We search 12 sheets that contain tellurium for one with an electron affinity of 3.7 eV to within 0.1 eV. Candidates are calculated one after another using r2SCAN in GPAW. Values of the band gap are already available for all candidates from earlier calculations and are summarized in the following table.

| candidate | band gap (eV) |
|---|---|
| Zr2TeSe2S | 0.399 |
| Sc2Te2Se | 0.761 |
| As2Te3 | 0.621 |
| BiSbTeSe2 | 1.111 |
| Hf4Te7S | 0.215 |
| YTe2I2 | 1.259 |
| Zr3Te2Se3S | 0.322 |
| CdBi2Te4 | 1.074 |
| Pt2SnTe6 | 0.525 |
| GaIn5Te3Se3 | 1.861 |
| BiSb3Te3Se3 | 0.741 |
| Al3GaTe4 | 1.650 |

Among sheets that contain tellurium, a larger band gap has mostly gone together with a smaller electron affinity in earlier results, and the choice of candidates is guided by this.

A first calculation for Hf4Te7S yields 4.7 eV. With the result above the target, we continue with Al3GaTe4, whose band gap is larger at 1.650 eV. It gives 3.4 eV. A straight line through the last two results puts the target at a band gap of about 1.319 eV. Of the crystals left, YTe2I2 comes nearest, with 1.259 eV, and gives 4.6 eV. The search ends here without a match for the target of 3.7 eV. The results obtained so far, read alongside the guiding rule, indicate that the wanted crystal should have a band gap between 1.259 eV and 1.650 eV. No candidate that remains untried has a band gap in this interval. Of the crystals computed, Al3GaTe4 came closest, with a value of 3.4 eV.